For RbPbI2Br (P4/mmm), the pressure is sought that gives a maximum zone-centre phonon frequency without LO shift of 147 cm⁻¹ to within 4 cm⁻¹. Each setting is evaluated with PBEsol in the unnamed code. Because the runs were restricted to 0, 1, 2, 3 and 4 GPa, intermediate settings are not considered here.

The search begins at 0 GPa, where the result is 103 cm⁻¹.

Because the opening run at the extreme end of the range already produced a value below the target, the search could move in one direction only. At 2 GPa the result was 145 cm⁻¹. The result is close enough to the target value of 147 cm⁻¹, so the search ends after two runs.